At what strain along [001] under uniaxial stress does the mean nearest-neighbour distance of ZrHfPb2O6 (Pmm2) reach 2.1537 Å, within 0.0006 Å? Calculations with CHGNet 0.3.0 in the chgnet package are used to answer this. Calculations are available only at -1.6, -0.8, 0, +0.8 and +1.6 %.

We start at 0 %, which gives 2.1517 Å. The value is below the target. Since a single run gives no direction, a second run follows at +0.8 %, with 2.1480 Å. The last two runs, joined by a straight line, point to about -0.43 %. At -0.8 %, the nearest available setting, the result is 2.1534 Å. This meets the target of 2.1537 Å within the tolerance, and no further runs are needed.